The question to be answered is at which pressure the volume per atom of Nb (bcc) reaches 16.92 Å³, within 0.05 Å³. It is answered by calculations with r2SCAN in GPAW. Only a limited set of settings is available for the calculations, namely 0, 4, 8 and 12 GPa.

At 0 GPa, the calculation yields 17.98 Å³.

It is known that pressure lowers the volume per atom. With the current value too high, the setting is therefore moved to 4 GPa, and 17.59 Å³ is obtained.

A straight line through the last two runs reaches the target at about 10.9 GPa. The nearest available setting is 12 GPa, which gives 16.92 Å³.

The required value, 16.92 Å³, is reproduced within the tolerance, and the search is concluded.